PBE calculations in the unnamed code are used to find the biaxial strain in the (0001) plane at which Mn3SnN (R-3m) has a density of 7.75 g/cm³, to within 0.01 g/cm³. Calculations can be done at 0, +0.8, +1.6 and +2.4 % only.

At +2.4 % the calculation gives 7.57 g/cm³. So far the result is too low. Because stretching a crystal usually lowers its density, the search moves to +1.6 %. The result there is 7.66 g/cm³.

The last two points put the target near +0.80 % on a straight line. Run at +0.8 %, the nearest available, gives 7.75 g/cm³. This meets the target: +0.8 %, with 7.75 g/cm³.